This memo describes a search for the share of Te replaced by Se at which BeCu2GeTe4 (I-4) has a volume per atom of 20.7 Å³, within 0.3 Å³. Each run is a calculation with r2SCAN+D3(BJ) in the unnamed plane-wave code. Calculations can be run only at the following settings: 0, 25, 50, 75 and 100 %.

The search begins at 50 %. The result is 22.5 Å³. The result is too high. To see which way to move, a second run is made at 75 %, giving 21.2 Å³. The direction was right, but the step was not large enough. A run further on, at 100 %, gives 19.9 Å³. The target of 20.7 Å³ falls between the results of neighbouring settings 75 % and 100 %. Neither of these is within the tolerance, and there is no setting in between, so the search stops here. The closer of the two is 75 %, with 21.2 Å³. On a straight line between the two results, 20.7 Å³ would be reached at about 85 %.